The task is to find the strain along [11-20] under uniaxial stress at which CdS (wurtzite) has a density of 4.803 g/cm³, to within 0.006 g/cm³. The answer is sought through Stillinger-Weber calculations in LAMMPS. Calculations are available at the following settings only: -2, -1, 0, +1 and +2 %.

At 0 %, the starting point, the result is 4.830 g/cm³. Given that stretching a crystal usually lowers its density, a value that is too high points towards +2 %. The run at that setting gives 4.776 g/cm³. Linear estimation from the last two runs suggests +1.0 %. Taking the nearest available setting, +1 %, one obtains 4.803 g/cm³. This falls within the tolerance of the target, so the search ends.